# Which of the crystals of space group Pm has the wanted minimum optical phonon frequency

One of 11 crystals of space group Pm is to be found whose minimum optical phonon frequency is 93 cm⁻¹, to within 3 cm⁻¹. PET-OMat-S calculations in UPET 0.3.1 treat one candidate at a time. The bulk modulus of each candidate is known from earlier calculations and listed below.

<table>
<tr><th>candidate</th><th>bulk modulus (GPa)</th></tr>
<tr><td>Sn6Pb2Te2Se5S</td><td>19</td></tr>
<tr><td>CoNi3B4</td><td>267</td></tr>
<tr><td>Si8GeC7</td><td>177</td></tr>
<tr><td>Cu3Au3Sn2</td><td>90</td></tr>
<tr><td>Ti3CoSi3Ge</td><td>140</td></tr>
<tr><td>Hf2NiPtSi4</td><td>152</td></tr>
<tr><td>Si5Ge6Sn</td><td>65</td></tr>
<tr><td>PdPtIr2Si4</td><td>186</td></tr>
<tr><td>Ni8Si5Ge3</td><td>152</td></tr>
<tr><td>NiIrSiGe</td><td>165</td></tr>
<tr><td>Al3InP2N2</td><td>108</td></tr>
</table>

Since earlier results for crystals of space group Pm mostly pair a higher bulk modulus with a higher minimum optical phonon frequency, the search is guided by the bulk modulus. The search starts with Hf2NiPtSi4, which gives 73 cm⁻¹. To raise the result, the next crystal has a higher bulk modulus: Si8GeC7, 177 GPa, giving 118 cm⁻¹. A linear estimate puts the target at a bulk modulus of about 163 GPa. NiIrSiGe, at 165 GPa, is the nearest remaining candidate and gives 82 cm⁻¹. After three runs, the search ends without a match. The results so far and the rule that guided the search put the wanted bulk modulus between 165 GPa and 177 GPa, but no untried candidate falls in that range. The closest result was that of NiIrSiGe, at 82 cm⁻¹.